Here 11 crystals of two elements are screened for a minimum direct gap of 1.166 eV, with a tolerance of 0.200 eV, by calculating one candidate after the other with HISS in the unnamed plane-wave code.

The table below lists the volume per atom for each candidate, taken from earlier calculations.

```
candidate           volume per atom (Å³)
MgO (rock salt)                      9.2
AlN (wurtzite)                      10.2
GaN (wurtzite)                      11.1
ZnTe (zinc blende)                  28.5
GaN (rock salt)                      9.1
SnO2 (rutile)                       11.8
ZnS (wurtzite)                      19.6
PbTe (rock salt)                    34.3
HfO2 (P4_2/nmc)                     10.9
SiS2 (P3_221)                       21.3
Mg2C3 (C2/m)                        10.7
```

For crystals of two elements, earlier results show that the minimum direct gap is mostly smaller where the volume per atom is larger, so the search follows that trend.

HfO2 was calculated first and gives a minimum direct gap of 7.233 eV. The result is too high, so a crystal whose volume per atom is larger comes next. That is PbTe (34.3 Å³), which gives 1.271 eV. This crystal fits the requirement, so no further candidates need to be checked.